**Searching crystals that contain vanadium for a target density**

Goal: a density of 6.553 g/cm³ ± 0.200 g/cm³ among 12 crystals that contain vanadium. Candidates are calculated one by one (MACE-MPA-0, MACE 0.3.16).

Already available for all candidates is the mean atomic mass:

```
candidate      structure  mean atomic mass (u)
V2Ni6Si3Ge          P3m1                 50.91
Ti3VO8              C2/m                 26.88
VReB4              P-6m2                 46.73
HfV2NiSi4             Pm                 56.43
Hf2VIrO8            Cmm2                 60.68
V2Ni        antifluorite                 53.53
VFeO4              I-4m2                 28.46
V2N               rutile                 38.63
NbVN                P3m1                 52.62
TiNbVN3             I4mm                 38.96
V6SiAs              Pm-3                 51.08
VCo2NiSi2         Pmn2_1                 47.28
```

In earlier results for crystals that contain vanadium, mean atomic masses and densities mostly rise together, a higher mean atomic mass going with a higher density. This guides the choice.

The first candidate is V2Ni6Si3Ge, with a density of 7.192 g/cm³.

Too high, hence VReB4, with mean atomic mass 46.73 u, which is lower. It gives 8.745 g/cm³.

Against the rule of thumb, VReB4 lands further from the target. Mean atomic mass alone does not decide, and the search goes on. To come down, the search turns to a lower mean atomic mass: Ti3VO8 (mean atomic mass 26.88 u) yields 4.193 g/cm³.

By a straight line through the last two results, the target lies at a mean atomic mass of about 37.17 u, so V2N (38.63 u) is next: 5.935 g/cm³.

A straight line through the last two results puts the target at a mean atomic mass of about 42.80 u. Nearest among those left is TiNbVN3 (38.96 u), which gives 6.589 g/cm³.

The result meets 6.553 g/cm³ within the tolerance, and this crystal is the one looked for.